This part of the report searches for the share of P replaced by As that gives Mg3P2 (Pn-3m) a mean nearest-neighbour distance of 2.616 Å, within 0.004 Å, based on calculations with PBEsol in VASP 6.6.1. Only the settings 0, 25, 50, 75 and 100 % were available for the runs.

At 0 %, the first calculation gives 2.590 Å. A value below the target was obtained in the first run, which used a setting at one end of the range. The search is therefore continued on the one remaining side, with 50 %. The result is 2.605 Å. Drawing a straight line through the last two results, the target would be reached at about 87 %. The closest setting available is 75 %, and it gives 2.615 Å. That is within the tolerance, so this run concluded the search.

For reference, every run from this search is collected in the following table, in the order they were made.

| share replaced (%) | mean nearest-neighbour distance (Å) |
|---|---|
| 0 | 2.590 |
| 50 | 2.605 |
| 75 | 2.615 |